Search among crystals of two elements for a crystal with a given minimum direct gap

Which of 10 crystals of two elements has a minimum direct gap of 1.2 eV, within 0.2 eV? I calculate the minimum direct gap candidate by candidate with HSE06 in VASP. All structures used here had first been relaxed with rVV10. For every candidate I already have the mean atomic mass:

```
candidate,structure,mean atomic mass (u)
SnS,Pnma,75.38
GeS,Pnma,52.34
CO,P2_13,14.00
SnSe,Pnma,98.84
PbO,P4/nmm,111.60
MoSe2,R3m,84.63
BN,Fmm2,12.41
BN,P-6m2,12.41
MoO3,Cmcm,35.99
GeSe,Pnma,75.80
```

Earlier results for crystals of two elements show that those with a higher mean atomic mass mostly have a smaller minimum direct gap. I use this to guide the choice of the next candidate. My first calculation is for BN (P-6m2). It gives 5.8 eV. With the result above the target, I go to a higher mean atomic mass and calculate MoSe2 (84.63 u). It gives 1.9 eV. Drawing a straight line through the last two results gives a mean atomic mass of about 97.59 u for the target. Of those left, SnSe is closest, at 98.84 u. The result is 1.3 eV. This is the crystal sought. The search is complete.